Selecting from crystals that contain ruthenium by net spin moment per atom

Among 9 crystals that contain ruthenium, we look for one with a net spin moment per atom of 5.3 μB, within 0.1 μB. The net spin moment per atom is calculated with PBE+U using VASP 6.6.1, for one candidate after another. The table below lists the volume per atom of each candidate, taken from earlier calculations.

```
candidate,structure,volume per atom (Å³)
Gd10Zn4Ru3Os3,R3,22.8
Ca3CrRuO6,C2/c,12.5
Eu10Au3Ru,P6_3/mmc,33.2
LiNiRuO4,P2_1,10.8
NaMnRuO4,P4_322,12.2
Eu3Al8GaRu3,P4/mmm,18.9
EuMg7FeRu4,Imm2,18.4
Gd2Ru12As7,P-3,15.9
EuAl3Ru,P4/mmm,18.8
```

For crystals that contain ruthenium, a larger volume per atom has mostly gone together with a larger net spin moment per atom in earlier results. We use this to decide which candidate to try. The first candidate is Eu3Al8GaRu3, with a net spin moment per atom of 0.5 μB. As the value falls short of the target, a crystal with a larger volume per atom is chosen next. This is Eu10Au3Ru, at 33.2 Å³, and the result is 5.3 μB. This crystal therefore meets the target, and the search stops after two runs.